Finding the biaxial strain in the (0001) plane that gives Al2SbAs (R3m) a chosen volume per atom

This section determines the biaxial strain in the (0001) plane that brings the volume per atom of Al2SbAs (R3m) to 24.99 Å³ within 0.06 Å³. The calculations use LDA in VASP. We can run the calculation only at -1.5, -0.75, 0, +0.75 and +1.5 %.

A first calculation at 0 % returns 25.55 Å³.

So far the value is too high. Given that stretching a crystal usually gives it more volume, the search turns to -1.5 %, where the calculation yields 25.00 Å³.

At -1.5 % the result, 25.00 Å³, matches 24.99 Å³ within the tolerance. This ends the search.